The target was an effective hole mass of 0.158 mₑ, with a tolerance of 0.020 mₑ, and the candidates were 11 crystals of three elements. Each run used PBE in CP2K and covered a single candidate. Each candidate's minimum direct gap had been calculated earlier. The values were as follows.

| candidate | structure | minimum direct gap (eV) |
|---|---|---|
| RbAlO2 | Pna2_1 | 3.742 |
| GaInP2 | R3m | 0.466 |
| AlIn3P4 | Amm2 | 0.883 |
| Ga5As3P2 | R3m | 0.471 |
| Si6GeC7 | I-4m2 | 1.684 |
| BaMgS2 | R-3m | 2.558 |
| Si5GeC6 | P31m | 2.582 |
| SnPb4Te5 | I4/mmm | 0.564 |
| AlIn2N3 | I-4m2 | 0.412 |
| GeSnC2 | P3m1 | 1.801 |
| In3B2N5 | R3m | 0.425 |

Earlier data on crystals of three elements showed a larger minimum direct gap mostly paired with a larger effective hole mass. The next candidate was chosen with this in mind. The first candidate was BaMgS2, whose effective hole mass came out as 0.468 mₑ. The last value exceeded the target, so GeSnC2, with its smaller minimum direct gap of 1.801 eV, was calculated next, giving 0.391 mₑ. Being too high, the result led to the choice of Si6GeC7, a crystal with a smaller minimum direct gap of 1.684 eV, which yielded 0.496 mₑ. The calculation for Si6GeC7 moved the result away from the target. The rule of thumb had not held here, so minimum direct gap could not be the whole story, and we went on. Since the last result was too high, a candidate with a smaller minimum direct gap was taken. For AlIn3P4 (0.883 eV), 0.170 mₑ was obtained. The result was within the tolerance of the target, which identified this crystal as the one sought.